### Which strain along [110] under uniaxial stress gives ScGaB2N4 (P-42m) the wanted effective electron mass

At what strain along [110] under uniaxial stress does the effective electron mass of ScGaB2N4 (P-42m) reach 1.00 mₑ, within 0.01 mₑ? Calculations with PBE in GPAW answer the question. A separate method, PBEsol, was used to relax the structures first. The calculations could be run only at -0.8, 0, +0.8 and +1.6 %.

A first run at 0 % returns 1.09 mₑ. The value is too high. One run cannot tell us the direction, so we try +0.8 % next. The result is 1.05 mₑ. Drawing a straight line through the last two results points to about +1.80 %. The closest setting we can use is +1.6 %. It gives 1.00 mₑ. This result is close enough to the target of 1.00 mₑ. The search is over after three runs.